The aim is to find the biaxial strain in the (001) plane at which the minimum direct gap of Ta3NbO10 (Amm2) reaches 2.886 eV, within 0.010 eV. Calculations with PBEsol in GPAW are used to answer this. Calculations are available only at -3.6, -2.4, -1.2 and 0 %, so the question can be answered only for these settings.

The first run, at 0 %, gives 2.747 eV.

Because the opening run at the extreme end of the range already produced a value below the target, the search could move in one direction only. At -2.4 % the result was 3.020 eV.

A linear estimate based on the last two results gives about -1.2 %. At -1.2 %, the nearest available setting, the value is 2.881 eV.

The result is close enough to the target value of 2.886 eV, so the search ends after three runs.

All calculations made in the course of the search appear in the following table, in chronological order.

| strain (%) | minimum direct gap (eV) |
|---|---|
| 0 | 2.747 |
| -2.4 | 3.020 |
| -1.2 | 2.881 |